Exercise: which of 13 crystals that contain germanium has a minimum direct gap of 0.87 eV, within 0.10 eV? The minimum direct gap is calculated with PBEsol in VASP, one candidate at a time. We already know the mean nearest-neighbour distance of every candidate from earlier calculations. The values are as follows.

| candidate | structure | mean nearest-neighbour distance (Å) |
|---|---|---|
| Li8GeO6 | R-3 | 1.916 |
| ZrGeO4 | C2/m | 1.844 |
| Sr2MgGe2O7 | P-42_1m | 1.903 |
| Mg3In2GeO8 | Cm | 1.952 |
| Si5Ge3 | P-4m2 | 2.382 |
| Si6GeSnO16 | C2 | 1.642 |
| SiGe9 | I-4m2 | 2.439 |
| Ge4SnTe4Se | R3m | 2.844 |
| ZrMn2GeO6 | R3 | 1.957 |
| HfSi4GeN8 | F-43m | 1.897 |
| Zn2Cu4SiGeS8 | C2 | 2.231 |
| GeTe2O6 | P2_1/c | 1.897 |
| CsGeI2Br | Cm | 2.934 |

What do earlier results tell us? For crystals that contain germanium, the minimum direct gap is mostly smaller when the mean nearest-neighbour distance is larger. We pick candidates with this in mind.

First we calculate Mg3In2GeO8. This gives 1.95 eV. The value exceeds the target. Next is Zn2Cu4SiGeS8, with a larger mean nearest-neighbour distance, namely 2.231 Å. The calculation gives 0.91 eV. The search ends here, since this crystal is the one we looked for.